Which pressure gives InCuSn (P4mm) a lattice parameter a of 3.169 Å within 0.003 Å? Calculations with PBEsol in VASP answer this. Calculations are available only at 0, 1, 2 and 4 GPa.

The first run, at 0 GPa, gives 3.185 Å.

The search moves to 2 GPa, because the value is too high and pressure usually shortens the lattice parameters. The result there is 3.157 Å.

A straight line through the last two runs reaches the target at about 1.1 GPa. The nearest available setting is 1 GPa, which gives 3.171 Å.

With the result this close to 3.169 Å, within the tolerance, no further runs are needed. The search took three runs.

All runs described above are listed below in the order they were made.

| pressure (GPa) | a (Å) |
|---|---|
| 0 | 3.185 |
| 2 | 3.157 |
| 1 | 3.171 |